## Crystals of four elements selected by minimum direct gap

This section identifies which of 10 crystals of four elements has a minimum direct gap of 3.38 eV, within 0.10 eV. The minimum direct gap is calculated for one candidate at a time with WC in FLEUR MaX-R8.1. Before these calculations, the structures had been relaxed using PBE+D3(BJ). The candidates and their previously known mean atomic mass are as follows.

```
candidate   structure  mean atomic mass (u)
GaInSeS           R3m                    74
GaIn3Se3S        P3m1                    85
PtSnSe2S2       P-3m1                    89
Rb2CaH2Cl2     P4/mmm                    41
ScSbTeSe2         R3m                    90
K2CaH2I2       P4/mmm                    53
WMoSeS3          P3m1                    76
HfPtSe2S2          Pm                    99
ZrHfSe2S2          Pm                    82
K2CaH2Br2      P4/mmm                    40
```

Earlier calculations on crystals of four elements indicate that mean atomic mass and minimum direct gap mostly move in opposite directions: a higher mean atomic mass usually accompanies a smaller minimum direct gap. The candidates are chosen accordingly.

The search begins with GaInSeS, whose minimum direct gap comes out as 0.47 eV. A result below the target calls for a crystal with a lower mean atomic mass. The next candidate, Rb2CaH2Cl2 (41 u), gives 3.56 eV. A result above the target calls for a crystal with a higher mean atomic mass. The next candidate, K2CaH2I2 (53 u), gives 3.41 eV. This crystal thus meets the target of 3.38 eV within the tolerance and ends the search after three runs.